# Selecting among crystals that contain gallium by minimum direct gap

Among 10 crystals that contain gallium, the task is to find one with a minimum direct gap of 1.399 eV, within 0.100 eV. The minimum direct gap is calculated with AM05 in VASP, one candidate at a time. For each candidate, the formation energy has been calculated before. These values are collected in the table below.

| candidate | formation energy (eV/atom) |
|---|---|
| Ga3Sb2P (Imm2) | -0.1869 |
| Ga2CdTe4 (I-4) | -0.3468 |
| AlGa4Sb5 (I-4m2) | -0.1218 |
| Ga2CdSe4 (I-4) | -0.6056 |
| Al2Ga2InP5 (Imm2) | -0.4053 |
| AlGaAu2S4 (I-4) | -0.4188 |
| Ga2CdS4 (I-4) | -0.6502 |
| Ga3BP2N2 (P-4m2) | -0.3043 |
| LiGaSeS (I2_12_12_1) | -0.9343 |
| Na2AlGaS4 (I-4) | -1.0254 |

Since earlier results for crystals that contain gallium mostly pair a higher formation energy with a smaller minimum direct gap, the formation energy of each candidate serves as a guide to its minimum direct gap. First, LiGaSeS is calculated, giving 2.623 eV. That is too high. A candidate with a higher formation energy is needed, so Ga2CdSe4 (-0.6056 eV/atom) comes next and gives 1.437 eV. This is the crystal the search was looking for.